I looked for a crystal with an effective hole mass of 0.42 mₑ, within 0.05 mₑ, among 12 crystals of space group Imm2, working through them one at a time with r2SCAN in VASP. The table below lists the band gap of each candidate, taken from earlier calculations.

| candidate | band gap (eV) |
|---|---|
| SrSn6N8 | 1.94 |
| SrSi6N8 | 3.71 |
| GaB2P3 | 0.74 |
| ScAlInN3 | 2.36 |
| AlB3P2N2 | 1.20 |
| SiGe9 | 0.54 |
| AlIn2P3 | 1.82 |
| GaInBP3 | 0.65 |
| YAlInN3 | 1.85 |
| Al2GaP2N | 1.20 |
| Al5P4N | 0.89 |
| SrGe6N8 | 3.40 |

Earlier results for crystals of space group Imm2 show that those with a larger band gap mostly have a larger effective hole mass, and I used this to guide the choice.

My first choice was SrSn6N8, and its effective hole mass turned out to be 2.08 mₑ. That is too high, so next I took a crystal with a smaller band gap: SiGe9, whose band gap is 0.54 eV. It gave 0.07 mₑ. From a straight line through the last two results I estimated a band gap of about 0.78 eV, and GaB2P3, at 0.74 eV, was the closest one still untried. Its result was 0.27 mₑ. A straight line through the last two results puts the target at a band gap of about 0.89 eV. Of the crystals left, Al5P4N comes nearest, at 0.89 eV, and it gave 0.44 mₑ. That matches 0.42 mₑ, so this crystal is the one the search was after.